## Screening point defects in crystals that contain nitrogen for a given substitution energy

We search 11 point defects in crystals that contain nitrogen for a substitution energy of 8.3 eV, allowing 0.3 eV. The substitution energy of each candidate is computed separately with PET-OMat-S in UPET.

The table lists the change in volume per atom for each candidate, taken from earlier calculations.

| candidate | crystal structure | defect | change in volume (%) |
|---|---|---|---|
| ZrTi4N5 | C2/m | Pb-doped, cell of 30 atoms | 4.81 |
| Ti6CN5 | Cmmm | Mo-doped, cell of 24 atoms | 0.35 |
| ZnSiN2 | Pna2_1 | B-doped, cell of 32 atoms | -2.36 |
| ZrWN2 | P-6m2 | B-doped, cell of 32 atoms | 0.96 |
| CrMoN2 | P6_3/mmc | Sn-doped, cell of 32 atoms | 1.58 |
| ZrHfN2 | P-3m1 | Bi-doped, cell of 32 atoms | 2.06 |
| NbN | I4_1md | S-doped, cell of 36 atoms | 2.35 |
| Ta3CN2 | Amm2 | Bi-doped, cell of 36 atoms | 3.03 |
| Al3Ga3PN5 | P3m1 | Mg-doped, cell of 36 atoms | 1.24 |
| B2PN | R3m | Ge-doped, cell of 52 atoms | 2.90 |
| Ga2InN3 | Cm | Al-doped, cell of 24 atoms | -3.40 |

In earlier results for point defects in crystals that contain nitrogen, the change in volume per atom and the substitution energy mostly rose together, with a larger change in volume per atom matching a higher substitution energy. This informs which candidate comes next.

First, Bi-doped ZrHfN2: the result is 6.5 eV. The value is short of the target, so we pick Bi-doped Ta3CN2, whose change in volume per atom is larger at 3.03 %. The calculation gives 7.4 eV. Linear estimate from the last two results: a change in volume per atom of about 4.00 %. The nearest remaining candidate, Pb-doped ZrTi4N5 at 4.81 %, gives 8.1 eV. This crystal falls within the tolerance and is therefore the match. The search took three runs.